The task was to determine the pressure that brings the lattice parameter b of Ti4FeS8 (C2/m) to 6.711 Å within 0.010 Å. I used CHGNet 0.3.0 in the chgnet package for this. Only the settings 0, 2.5, 5 and 10 GPa can be run, and no values in between.

The starting point was 0 GPa, where the result was 6.785 Å.

With the result too high, I relied on the fact that pressure usually shortens the lattice parameters. That points towards 2.5 GPa, which gave 6.717 Å. As this is within the tolerance, no further runs were needed. The search took two runs in total.